At which biaxial strain in the (001) plane does the volume per atom of Si2Ge3Sn (C222) come to 23.986 Å³? The answer is found by calculations with GFN1-xTB in tblite 0.8.0. A deviation of up to 0.040 Å³ is accepted. Only the settings -2, -1, 0, +1 and +2 % are available for runs.

A first calculation is made at 0 %. It returns 24.434 Å³. The current value is too high. It is known that stretching a crystal usually gives it more volume. The search therefore moves to -1 %, which gives 24.216 Å³.

The linear estimate through the two latest points is -2.1 %. Rounded to an available setting, this is -2 %. The calculation there gives 23.990 Å³. This meets the tolerance. The workflow ends the search.